## Screening crystals that contain lanthanum for a target longitudinal speed of sound

Which of these 12 crystals that contain lanthanum has a longitudinal speed of sound of 6.3 km/s, within 0.2 km/s? The longitudinal speed of sound is calculated with SevenNet-0 in SevenNet, one candidate at a time.

For every candidate, the mean atomic mass is known in advance. Here it is:

| candidate | mean atomic mass (u) |
|---|---|
| LaLu3S4 (Pm-3m) | 99.01 |
| LaYAl2O6 (P-3m1) | 37.78 |
| KLaHf2O6 (P4/mmm) | 63.10 |
| La2YAlO6 (C2/m) | 48.97 |
| Sr3LaBi2 (Immm) | 136.62 |
| La3Fe4Os4B6 (Fmm2) | 86.23 |
| KLaZr2O6 (Pmm2) | 45.64 |
| Cs2LiLaI6 (Fm-3m) | 117.31 |
| LaYSi2O7 (C2) | 36.00 |
| LaAs (rock salt) | 106.92 |
| LaNbSi2O8 (I-4m2) | 34.66 |
| La2SnPbO6 (R-3) | 69.97 |

In earlier results for crystals that contain lanthanum, the ones with a higher mean atomic mass mostly had a lower longitudinal speed of sound. This serves as a guide for the search.

The search starts with LaAs, which gives 4.0 km/s.

Since the result is below the target, a crystal with a lower mean atomic mass comes next. KLaHf2O6, at 63.10 u, gives 6.2 km/s.

This crystal is within the tolerance, and the search is complete.